## The Young's modulus of crystals that contain barium: a search for a target value

Out of 15 crystals that contain barium, we look for a crystal whose Young's modulus comes to 60.09 GPa, allowing 7.00 GPa. Its Young's modulus is computed candidate by candidate with MACE-MPA-0 in MACE.

Before the search begins, it helps to recall the volume per atom of each candidate, which earlier calculations have already provided. These values are given in the following table.

```
candidate,structure,volume per atom (Å³)
BaTeO4,I4_1/a,17.96
Ba3Hf2SnO9,P4/mmm,14.80
BaNb2PbO6,P4mm,14.18
BaSrTiNbO6,Pmmm,13.37
BaEuAl8,Cmmm,22.32
BaTi2SnO6,Fm-3m,12.70
BaCa3O,Pm-3m,30.05
Ba2GaOsO6,Fm-3m,13.37
Ba2SrTi3O9,P-3m1,12.83
Ba2SrZr3O9,P-3m1,15.21
BaSrAl7Ga,Cm,22.71
BaTiAl2O6,R-3,13.97
BaNb2PbO6,P4/mmm,14.16
Ba2ZrTiSe6,Fm-3m,27.63
Ba2ScNbO6,Fm-3m,14.44
```

In earlier results for crystals that contain barium, a larger volume per atom has mostly been accompanied by a lower Young's modulus. We use this trend to decide which of the candidates to examine.

1. Our first calculation is for BaCa3O, and it returns a Young's modulus of 21.37 GPa.
2. Since the value lies below the target, we turn to a crystal with a smaller volume per atom, namely Ba2ZrTiSe6 with 27.63 Å³, and obtain 60.41 GPa.

Because this result meets the target of 60.09 GPa within the tolerance, this crystal is the one the search was after.